Among 13 crystals that contain bismuth, the task is to identify a crystal whose minimum direct gap equals 2.19 eV within 0.07 eV. Each candidate in turn is calculated with rev-vdW-DF2 in CP2K 2026.2. The following table gives the mean atomic mass of each candidate, which is known beforehand.

| candidate | structure | mean atomic mass (u) |
|---|---|---|
| Bi2S3 | R-3m | 102.83 |
| CsRbTlBiCl6 | F-43m | 84.44 |
| Cs2CuBiCl6 | Fm-3m | 75.10 |
| GeBi2Te4 | R3m | 143.00 |
| ScGeBiTe4 | R3m | 119.57 |
| Sr2Bi2Se5 | P-3m1 | 109.78 |
| Cd2Bi2Se5 | P-3m1 | 115.29 |
| NaBiF6 | Fm-3m | 43.24 |
| Bi2TeS2 | R-3m | 121.94 |
| BaLiBi | P-6m2 | 117.75 |
| PbBi2Se4 | R-3m | 134.43 |
| Ca2Bi2Se5 | P-3m1 | 99.22 |
| PbBi4Te7 | P-3m1 | 161.36 |

For crystals that contain bismuth, it is known from earlier results that the mean atomic mass and the minimum direct gap mostly move in opposite directions: those with a higher mean atomic mass tend to have a smaller minimum direct gap. This served as a guide in choosing.

As a starting point, ScGeBiTe4 is calculated, giving a minimum direct gap of 0.83 eV. This is too low, so a crystal with a lower mean atomic mass is tried next: NaBiF6, whose mean atomic mass is 43.24 u. It gives 2.18 eV. The result agrees with the target of 2.19 eV within the tolerance, and the search among the crystals ends here.